### Selecting from films with (100) faces that contain carbon by surface energy

Among 9 films with (100) faces that contain carbon, we looked for a surface energy of 1.2 J/m², within 0.1 J/m². The surface energy was computed with PBE in VASP for one candidate at a time.

Earlier calculations give the mean nearest-neighbour distance of every candidate. These values are listed below.

\begin{tabular}{lrrr}
\hline
candidate & crystal structure & film & mean nearest-neighbour distance (Å) \\
\hline
TaNbCN(100) & Imm2 & 7.5 Å & 2.142 \\
Hf3CN2(100) & C2/m & 4.9 Å & 2.230 \\
TiMo3CN(100) & Imm2 & 4.3 Å & 2.102 \\
SnCO4(100) & I-4 & 7.3 Å & 1.502 \\
Ti3VCN(100) & Imm2 & 6.1 Å & 2.008 \\
HfTiC(100) & Cmmm & 14.1 Å & 2.165 \\
Ti2Mo2CN(100) & Imm2 & 4.2 Å & 2.042 \\
Ti3CN2(100) & P2\_1/m & 15.7 Å & 2.055 \\
CrTeC(100) & Pmn2\_1 & 8.5 Å & 2.014 \\
\hline
\end{tabular}

For films with (100) faces that contain carbon, earlier results show that the surface energy is mostly higher where the mean nearest-neighbour distance is larger. The search made use of this. For Ti3CN2(100), the first candidate, the surface energy is 2.9 J/m². The value is too high. The next candidate, SnCO4(100), has a smaller mean nearest-neighbour distance of 1.502 Å and gives 0.5 J/m². The value is too low. The next candidate, Ti3VCN(100), has a larger mean nearest-neighbour distance of 2.008 Å and gives 2.0 J/m². The search ends here with no result. The mean nearest-neighbour distance sought lies between 1.502 Å and 2.008 Å, as follows from the computed values and the search rule. None of the uncomputed candidates falls in this window. The closest result remains that of SnCO4(100), at 0.5 J/m², against a target of 1.2 J/m².